This search determines the biaxial strain in its plane that brings the maximum zone-centre phonon frequency without LO shift of InTe (single layer) to 199.40 cm⁻¹, within 0.40 cm⁻¹. Calculations use PW91 and are performed in GPAW. Runs are available only at the following settings: -1, 0, +1 and +2 %.

First run: setting 0 %, result 196.46 cm⁻¹. Result too low. To establish the direction, the next run is at −1 %: 199.38 cm⁻¹. This meets the target within the tolerance, which concludes the search.